We want to find the strain along [110] under uniaxial stress at which Sr2AlSbO6 (Fm-3m) has a static permittivity of 21.36, give or take 0.10. To do so, we run calculations with PBE in VASP. Only the following settings can be computed: 0, +0.75, +1.5 and +2.25 %.

The first run, at 0 %, gives 20.80.

The first run already used a setting at one end of the available range, and its result came out too low. That leaves only settings on one side to try, so the next run uses +0.75 %. It gives 21.34.

That result lies within the tolerance, and the search ends here, after two runs.